**Finding the biaxial strain in the (001) plane that gives NbWSi2Ge2 (C2/m) the wanted density**

For NbWSi2Ge2 (C2/m), we search for the biaxial strain in the (001) plane that gives a density of 9.14 g/cm³, with a tolerance of 0.02 g/cm³. The calculations use PBEsol in GPAW. Runs can only be done at the following settings: -1.6, -0.8, 0, +0.8 and +1.6 %.

Our starting point is 0 %, with a result of 9.03 g/cm³.

We know that stretching a crystal usually lowers its density. With the current value too low, that points towards -0.8 %, and the run there gives 9.13 g/cm³.

That falls within the tolerance, so the search is finished.